Using SIESTA 5.4.2 with PBE, we calculate the Fermi velocity of 13 crystals that contain manganese one by one until one comes to 3.177 ×10⁵ m/s, within 0.100 ×10⁵ m/s.

Known values of the volume per atom, from earlier calculations, are as follows:

```json
[
  {"candidate": "Ti2MnCo (P4/mmm)", "volume per atom (Å³)": 13.157},
  {"candidate": "MnHgSi (half-Heusler)", "volume per atom (Å³)": 20.359},
  {"candidate": "MnMo (CsCl type)", "volume per atom (Å³)": 13.412},
  {"candidate": "MnCoNiPb (F-43m)", "volume per atom (Å³)": 14.881},
  {"candidate": "Mn2ZnCd (P4/mmm)", "volume per atom (Å³)": 15.667},
  {"candidate": "MnPdSb (half-Heusler)", "volume per atom (Å³)": 20.326},
  {"candidate": "MnMo (Cmmm)", "volume per atom (Å³)": 13.812},
  {"candidate": "Mn2ZnAu (P4/mmm)", "volume per atom (Å³)": 15.509},
  {"candidate": "MnNi2Pt (Pmm2)", "volume per atom (Å³)": 12.940},
  {"candidate": "Mn2ZnAg (P4/mmm)", "volume per atom (Å³)": 15.163},
  {"candidate": "MnCoNiPd (Pmmm)", "volume per atom (Å³)": 12.717},
  {"candidate": "MnPd3 (Cu3Au type)", "volume per atom (Å³)": 15.058},
  {"candidate": "MnZn (CsCl type)", "volume per atom (Å³)": 13.439}
]
```

Candidates are chosen using a trend seen in earlier results for crystals that contain manganese. Those with a larger volume per atom mostly show a higher Fermi velocity. We begin with Mn2ZnAg, which gives 3.550 ×10⁵ m/s. Since the value is above the target, we turn to MnCoNiPb, with a smaller volume per atom of 14.881 Å³. It returns 3.234 ×10⁵ m/s. This crystal falls within the tolerance and is therefore the match. The search took two runs.